Finding one of the point defects in crystals that contain cadmium with the wanted change in volume per atom

Our aim was to identify, among 10 point defects in crystals that contain cadmium, a crystal with a change in volume per atom of -0.44 % to within 0.10 %. Each candidate's change in volume per atom was calculated in turn with r2SCAN in the unnamed plane-wave code. Earlier calculations have already given the distance to the site's neighbours for every candidate, and these values are collected in the following table.

| candidate | crystal structure | defect | mean distance to neighbours (Å) |
|---|---|---|---|
| ZnCdTe2 | P3m1 | Al-doped, cell of 36 atoms | 2.73 |
| CdCuAgSiS4 | I-4 | Tl-doped, cell of 32 atoms | 2.76 |
| CdAg2GeTe4 | I-42m | Ga-doped, cell of 32 atoms | 2.63 |
| CdSnTe3 | R3m | 14.3% Sb | 3.11 |
| Cd2AgCCl | P4mm | Ni-doped, cell of 30 atoms | 1.91 |
| MgZnCd2S4 | Pm | 12.5% Cl | 2.64 |
| CdCuAgSiSe4 | I-4 | Zn-doped, cell of 32 atoms | 2.54 |
| CdCuAgSiTe4 | I-4 | 12.5% Pb | 3.07 |
| Cd3SeS2 | P-3m1 | As-doped, cell of 24 atoms | 2.76 |
| Cd5HgSe5S | R3 | Mg-doped, cell of 24 atoms | 2.56 |

Since earlier work on point defects in crystals that contain cadmium found that a larger distance to the site's neighbours usually accompanies a larger change in volume per atom, the candidates were chosen with this in mind. A first calculation, for As-doped Cd3SeS2, yielded a change in volume per atom of 1.00 %. The result was too high. We therefore chose a candidate with a smaller distance to the site's neighbours, Zn-doped CdCuAgSiSe4 with 2.54 Å, and obtained -1.33 %. A straight line through the last two results puts the target at a distance to the site's neighbours of about 2.62 Å. Of the remaining candidates, Ga-doped CdAg2GeTe4 comes nearest with 2.63 Å, and it gave -0.40 %. The search therefore stopped with this crystal as the one being looked for.